We search for the shear strain between [110] and [001] that brings the mean nearest-neighbour distance of BP (zinc blende) to 1.9356 Å, within 0.0010 Å, using r2SCAN+D4 calculations in VASP. Results can be obtained for 0, +1.12, +2.25 and +3.38 %, but not for intermediate or other settings.

A first run at 0 % gives 1.9555 Å. With the value of the first run too high at the extreme setting, the search can proceed in one direction only. It continues with +1.12 %, giving 1.9486 Å. The last two runs, joined by a straight line, point to about +3.2 %. The nearest setting, +3.38 %, gives 1.9350 Å. With the target of 1.9356 Å met within tolerance, no further run is needed. The search took three runs.